Among 10 crystals of space group Cm, one with an effective hole mass of 0.58 mₑ, within 0.05 mₑ, is to be found. Candidates are calculated one at a time with PBE in CP2K 2026.2. The geometries used here come from an earlier relaxation with PBEsol. Values of band gap from earlier calculations are given for each candidate in the table below.

```
candidate   band gap (eV)
CdPbTe2              0.81
YGa5N6               1.63
CdPbS2               1.20
CdPbSe2              1.05
ScAl4InN6            2.63
Si4Ge5Sn             0.35
Sc3Al2GaN6           2.60
Ba3HfTi2O9           2.16
YAl2InO6             3.02
Al4AsP3              1.51
```

Among crystals of space group Cm, a larger band gap has mostly gone with a larger effective hole mass in earlier results. The choice is guided by this. A first calculation, for YGa5N6, gives 1.38 mₑ. Above target, so the next candidate has a smaller band gap: CdPbTe2 at 0.81 eV, giving 0.50 mₑ. The last two results, joined by a straight line, point to a band gap of about 0.88 eV. Nearest among those left is CdPbSe2 (1.05 eV), which gives 0.68 mₑ. Between 0.81 eV and 1.05 eV is where the band gap of the wanted crystal is expected to lie, according to the results obtained and the rule followed. No untried candidate is found there, so the search is ended without a match. Of the crystals computed, CdPbTe2 came closest, at 0.50 mₑ. In total, three runs were made.